This entry records a search among 14 crystals of three elements for a maximum zone-centre phonon frequency without LO shift of 301.5 cm⁻¹, within 20.0 cm⁻¹. I run RPBE in SIESTA 5.4.2 for one candidate at a time.

The candidates and their mean atomic masses, which are already known:

```
candidate     structure  mean atomic mass (u)
ZrGe2Sn           P-4m2                    89
HfNiSi     half-Heusler                    88
SnSiO4             Cmmm                    35
AlBN2              P3m1                    16
HfTiO4            I-4m2                    48
NiReSb     half-Heusler                   122
Mg2HgSe3          P-3m1                    81
YMoSi            P4/nmm                    71
Ga3Sb2As           Imm2                    88
PtOsO4             Cmmm                    75
Nb4Cu3Ir         P4/mmm                    94
HfMoN2            P-3m1                    76
TaVO4            P2_1/c                    49
PdPtCl8            Imm2                    59
```

In earlier results for crystals of three elements, the mean atomic mass and the maximum zone-centre phonon frequency without LO shift mostly move in opposite directions, with a higher mean atomic mass usually meaning a lower maximum zone-centre phonon frequency without LO shift. This guides my choice.

The first candidate is AlBN2, and its maximum zone-centre phonon frequency without LO shift comes out as 1008.1 cm⁻¹. Too high, so I move to a higher mean atomic mass and pick ZrGe2Sn (89 u). The result is 216.7 cm⁻¹. The last two results define a straight line that reaches the target at a mean atomic mass of about 81 u. Of the candidates not yet calculated, Mg2HgSe3 (81 u) is closest, and its result is 304.7 cm⁻¹. That matches the target of 301.5 cm⁻¹, so the search ends here after three runs.